## The maximum atomic spin moment of TiCrCN (R3m) as a function of biaxial strain in the (0001) plane

Calculations with PBEsol, run in SIESTA, were set up to find the biaxial strain in the (0001) plane at which the maximum atomic spin moment of TiCrCN (R3m) reached 1.89 μB, give or take 0.02 μB. Only a fixed set of settings was available for the simulations: -2, -1, 0, +1 and +2 %.

The initial run was made at -2 % and gave 1.20 μB. An extreme setting opened the search and produced a value below the target. The next step therefore went the only way left, to -1 %, where the result was 1.54 μB. Drawing a straight line through the two latest results suggested about 0.0 %. The nearest setting, 0 %, gave 1.74 μB. A linear estimate from the last two runs put the target near +0.7 %, so the run was made at +1 %, the closest setting available. It gave 1.86 μB. Since the last step had not gone far enough, a run at +2 % followed. It gave 1.95 μB. Neither of the two neighbouring settings, +1 % and +2 %, gave a result within the tolerance, even though 1.89 μB lay between their values. The best of them was +1 %, with 1.86 μB. A straight line between the two results met the target at roughly +1.3 %.